## A search among crystals that contain mercury for a chosen band gap

My question here is which of 11 crystals that contain mercury reaches a band gap of 3.9 eV, with a tolerance of 0.1 eV. I answered it by calculating candidates one after another with HSE06@PBE in GPAW 26.7.0. The crystal structures used here had previously been relaxed with PBEsol.

To guide the search, I use the mean atomic mass, which is known for all candidates and given below.

```
candidate,structure,mean atomic mass (u)
Ga2HgPb2O6,R-3m,77.31
ZnHgSiSe2S2,P-4,73.73
Cd3HgS4,Pm,83.26
Ca2Ga2HgO6,R-3m,46.93
ZnCdHgSe3,C222,102.55
MgZnHg2Te4,Pmm2,125.16
MgHgS2,P6_3mc,72.25
Cd3HgTe3S,R3m,119.08
Cd3HgS4,P3m1,83.26
CaHgO2,R-3m,68.17
SrHgO2,R-3m,80.05
```

My choice is guided by earlier results for crystals that contain mercury, in which those with a higher mean atomic mass mostly show a smaller band gap. A first calculation, for MgZnHg2Te4, gives 1.1 eV. As the value is too low, I went on to CaHgO2, whose mean atomic mass of 68.17 u is lower. The calculation gives 3.9 eV. The search is over: this is the crystal that meets the target of 3.9 eV.